The aim is to find the share of Te replaced by S at which the lattice parameter c of ZnHg2Te3 (Imm2) reaches 5.8142 Å, within 0.0300 Å. This is determined by calculations with PET-MAD-S 1.6 in UPET. Of all conceivable settings, runs are possible only at 0, 33.3, 66.7 and 100 %.

Starting at 0 % gave 6.4604 Å. The first run was made at the extreme end of the available settings, and its result was too high. Only settings on one side therefore remain, and 33.3 % was taken next. It gave 6.2125 Å. Joining the last two results by a straight line puts the target at roughly 87 %. At 100 %, the nearest available setting, the result was 5.8102 Å. This is within the tolerance of the target, and the search was ended after three runs.